The share of Ga replaced by Al at which the lattice parameter c of Ga4GeSb2Te (I-42m) reaches 12.0893 Å, within 0.0040 Å, was sought by calculations at the PBEsol level with VASP. For this search, computations are limited to the settings 0, 25, 50, 75 and 100 %.

A first calculation was made at 75 %, yielding 12.1279 Å. With the value above the target and only one run available, a second point was required. At 25 %, 12.0918 Å was obtained. The target of 12.0893 Å is thus met within the tolerance, and the search is ended after two runs.